The task: find which of 13 crystals of space group P4/mmm that contain oxygen reaches an effective hole mass of 0.80 mₑ, within 0.09 mₑ, calculating one candidate at a time with r2SCAN in VASP 6.6.1. The table lists the band gap of each candidate from earlier calculations.

```
candidate   band gap (eV)
Sr3HfSn2O9            2.7
BaSrO4                3.1
SrSc2HfO6             2.0
KScTi2O6              1.8
CsScNb2O7             1.5
CsNb2BiO7             2.0
TiPbSO2               0.3
Cs2CaV4O12            2.8
ZrTi2Pb3O9            2.0
InSb2BrO4             1.3
TiAl2PbO6             0.6
BaHfGa2O6             2.3
SrZrAl2O6             2.1
```

For crystals of space group P4/mmm that contain oxygen, earlier results link a larger band gap to a larger effective hole mass in most cases, which guides the choice of candidate.

For CsNb2BiO7, the first candidate, the effective hole mass is 1.07 mₑ.

This is more than the target, which points toward a smaller band gap. KScTi2O6, with 1.8 eV, gives 1.40 mₑ.

KScTi2O6 does not follow the rule of thumb: its result is further from the target. Other factors besides the band gap play a part, and the search continues. To bring the value down toward the target, a smaller band gap was tried: CsScNb2O7, at 1.5 eV, which gave 1.37 mₑ.

This is above the target. A candidate with a smaller band gap should help, and InSb2BrO4 has one, at 1.3 eV. Its result is 0.76 mₑ.

Being close enough to 0.80 mₑ, this crystal ends the search.